This section searches for the biaxial strain in the (0001) plane that brings the minimum direct gap of Li2ZrN2 (P-3m1) to 3.81 eV, within 0.01 eV. All runs use HSE06@PBE in GPAW. We first relax all structures with PBEsol and then carry out the calculations on them. For this question, the available settings are -1.6, -0.8, 0, +0.8 and +1.6 %, and we cannot compute any values in between.

The search starts at +0.8 %, where the result is 3.77 eV.

This is too low, and one run does not show which way to move, so we make a second run at 0 %. It gives 3.66 eV.

We reverse the direction and run at +1.6 %, on the other side, which gives 3.84 eV.

The search ends here without a setting that works. Between +0.8 % and +1.6 % the result crosses 3.81 eV, but both values fall outside the tolerance. Of the two, +1.6 % comes closest with 3.84 eV. A straight line between them hits the target at roughly +1.26 %.